Biaxial strain in the (0001) plane as a means of adjusting the density of In2AsP (P3m1)

The question was at which biaxial strain in the (0001) plane the density of In2AsP (P3m1) comes to 5.077 g/cm³, within 0.010 g/cm³. We answered it with GFN1-xTB calculations in tblite 0.8.0. Calculations are available only at 0, +1, +2 and +3 %.

A first calculation at +3 % yielded 4.944 g/cm³.

So far the result is too low. It is known that stretching a crystal usually lowers its density. The search therefore moves to +2 %. There the value is 4.998 g/cm³.

Drawing a straight line through the last two results gives about +0.5 % for the target. The closest setting available, +1 %, gave 5.053 g/cm³.

The last change moved toward the target but fell short. A run further on, at 0 %, gave 5.108 g/cm³.

No available setting meets the tolerance. The results for 0 % and +1 %, two adjacent settings, lie on either side of 5.077 g/cm³. The better of these is +1 %, giving 5.053 g/cm³. Interpolating linearly between them, the target would be reached at about +0.6 %.